# Finding the share of P replaced by As at which GaP (zinc blende) reaches a target volume per atom

Sought: the share of P replaced by As that brings the volume per atom of GaP (zinc blende) to 22.683 Å³, within 0.100 Å³. Each run uses PBE in VASP. Runs are restricted to 0, 25, 50, 75 and 100 %, and the search is confined to these settings.

A first run at 50 % yields 22.225 Å³.
That lies below the target. To find the direction, a second run is made at 25 %, and it gives 21.519 Å³.
A linear estimate puts the target at roughly 66 %, so the next run is at 75 %, the closest setting. It gives 22.965 Å³.
No setting reaches the target. The neighbouring settings 50 % and 75 % bracket 22.683 Å³, but neither result is within the tolerance. The closer one is 75 %, at 22.965 Å³, and a straight line between the two results would reach the target at about 65 %.